### Target density of Zr3HfN4 (Cmmm) by varying the share of N replaced by C

Question: which share of N replaced by C gives Zr3HfN4 (Cmmm) a density of 8.410 g/cm³, to within 0.040 g/cm³? Runs with VASP 6.6.1 at the PBE level settle it. Runs are available only at 0, 25, 50, 75 and 100 %.

First result: 8.572 g/cm³, at 25 %. The value is too high. With only one point, the direction is unclear, so we try 75 %, which gives 8.198 g/cm³. A straight line through the last two runs reaches the target near 47 %. The nearest available setting, 50 %, gives 8.391 g/cm³. That is within tolerance, so no further run is needed. The search took three runs.